The question is at which biaxial strain in the (001) plane the volume per atom of IrO2 (rutile) reaches 10.314 Å³, within 0.030 Å³, and PET-OMAD-S calculations in UPET 0.3.1 are used to find it. Runs are only possible at -4.5, -3, -1.5 and 0 %, so the answer has to come from one of those settings.

A first calculation at 0 % comes out at 10.524 Å³. At this point the result is too high. We know that stretching a crystal usually gives it more volume, so the search moves to -3 %, and that run gives 10.089 Å³. From a straight line through the last two runs, the target should be met at around -1.4 %. The closest setting is -1.5 %, and it gives 10.308 Å³. This is close enough to 10.314 Å³: -1.5 % gives 10.308 Å³, found in three runs.